This entry records the search for the strain along [001] under uniaxial stress at which the density of SnPbO3 (Amm2) reaches 8.736 g/cm³, within 0.009 g/cm³. Each run is a MACE-MPA-0 calculation performed in MACE 0.3.16. Calculations are available only at the following settings: -3, -2, -1 and 0 %.

Starting at 0 %, the value obtained is 8.662 g/cm³. So far the result is too low. It is known that stretching a crystal usually lowers its density. The search therefore moves to -2 %, which yields 8.758 g/cm³. The results at -2 % and 0 % bracket the target. A run at -1 %, which lies between them, yields 8.711 g/cm³. Although the target of 8.736 g/cm³ lies between the results for -2 % and -1 %, two adjacent settings, neither result is within the tolerance, and no further setting remains. Of the two, -2 % is closer, with 8.758 g/cm³. A linear estimate places the target at about -1.5 %.